## Search among crystals that contain selenium for a specified effective electron mass

A crystal with an effective electron mass of 0.13 mₑ, within 0.01 mₑ, was searched for among 9 crystals that contain selenium. To this end, the effective electron mass was computed with VASP 6.6.1, using PBE, for one candidate at a time.

The band gap of each candidate, as known from earlier calculations, is listed in the following table.

<table>
<tr><th>candidate</th><th>structure</th><th>band gap (eV)</th></tr>
<tr><td>MnZnCd2Se4</td><td>Cm</td><td>0.34</td></tr>
<tr><td>NaYTeSe</td><td>R3m</td><td>1.28</td></tr>
<tr><td>SrAgSeCl</td><td>P4/nmm</td><td>1.08</td></tr>
<tr><td>Rb2Se</td><td>antifluorite</td><td>1.79</td></tr>
<tr><td>ScBiSeO2</td><td>I4mm</td><td>1.25</td></tr>
<tr><td>Mg2ZnCdSe4</td><td>P-42m</td><td>1.56</td></tr>
<tr><td>ScAlGaInSe6</td><td>Cm</td><td>0.59</td></tr>
<tr><td>MgCd3Se4</td><td>Amm2</td><td>0.89</td></tr>
<tr><td>Mg6Te5Se</td><td>P31m</td><td>2.25</td></tr>
</table>

For crystals that contain selenium, earlier results indicate that the effective electron mass is mostly larger when the band gap is larger. This relation was applied in selecting the candidates.

For MnZnCd2Se4, the first candidate, the effective electron mass was calculated as 0.05 mₑ. This result is too low, so a crystal with a larger band gap was chosen next: ScAlGaInSe6, whose band gap is 0.59 eV. It gave 0.14 mₑ. Since this result lies within the tolerance, the search was concluded with this crystal.